**Locating a wanted minimum direct gap among crystals of space group C2**

For 14 crystals of space group C2 I look for a minimum direct gap of 2.03 eV, allowing 0.20 eV. The minimum direct gap is calculated in VASP 6.6.1 with r2SCAN, one candidate after another.

Earlier calculations give the following values of mean nearest-neighbour distance for the candidates.

| candidate | mean nearest-neighbour distance (Å) |
|---|---|
| SiS2 | 2.13 |
| SiSe2 | 2.29 |
| Sc3InB2N6 | 1.74 |
| Mg3Zn3Al4N8 | 1.94 |
| SiO2 | 1.61 |
| Nb2Pb3O8 | 1.98 |
| Si2GePbO8 | 1.67 |
| AlIn3As2N2 | 2.16 |
| AlGa2P3 | 2.36 |
| Ga5As2P3 | 2.38 |
| K2Hg3Ge2S8 | 2.39 |
| Ta3NbN4 | 2.22 |
| Si2GeCO8 | 1.53 |
| K2TaNbO6 | 2.10 |

Earlier results for crystals of space group C2 show that those with a larger mean nearest-neighbour distance mostly have a smaller minimum direct gap, and I use this to guide the choice.

The first candidate is Ga5As2P3, and its minimum direct gap comes out as 1.77 eV.

Since the result lies below the target, I choose a candidate with a smaller mean nearest-neighbour distance. It is SiSe2 (2.29 Å), and the result is 1.98 eV.

This crystal meets the target of 2.03 eV, so the search ends here.